Which of 11 crystals of space group P4/mmm that contain carbon has an elastic constant C44 of 64.98 GPa, within 5.00 GPa? We calculate the elastic constant C44 with PET-OMat-S in UPET 0.3.1, one candidate at a time. From earlier calculations, the formation energy of each candidate is known:

| candidate | formation energy (eV/atom) |
|---|---|
| Co6GeSnC2 | -0.0011 |
| TaMoC2 | -0.2462 |
| Ni7CuC2 | 0.2223 |
| TaCrC2 | -0.1827 |
| TiVC2 | -0.6752 |
| Mn6AlAuC2 | -0.1598 |
| HfNbSiC | -0.0984 |
| Mn6Co2CN | -0.0764 |
| TiTaC2 | -0.8248 |
| TiNbC2 | -0.7277 |
| TiNb3CN3 | -0.9962 |

Earlier results for crystals of space group P4/mmm that contain carbon give a useful rule. A higher formation energy mostly comes with a lower elastic constant C44. So the formation energy guides the choice.

1. We start with TiNb3CN3. The result is 88.53 GPa.
2. Above the target. Next candidate: TiTaC2, with a higher formation energy of -0.8248 eV/atom. Result: 158.36 GPa.
3. The result for TiTaC2 moved away from the target. This goes against the rule of thumb. So formation energy is not all that counts. The search goes on. Since the result is too high, we choose a crystal with a higher formation energy. This is Mn6AlAuC2, at -0.1598 eV/atom. Its result is 67.80 GPa.

So the search ends with this crystal, close enough to 64.98 GPa.